The goal is the biaxial strain in the (0001) plane that brings the minimum direct gap of BaAlSiH (P3m1) to 1.539 eV, within 0.006 eV. We calculate with HSE06@PBE in GPAW. All structures use geometries that PBE relaxed beforehand. The data set contains runs at -1, -0.5, 0, +0.5 and +1 % only.

We start at +0.5 % and obtain 1.509 eV. Since the value is too low and one run gives no direction, the next run goes to 0 %. It returns 1.540 eV. The target, 1.539 eV, is reached within the tolerance, and the search stops. Interpolating the results, we estimate that exactly 1.539 eV occurs at about +0.016 %.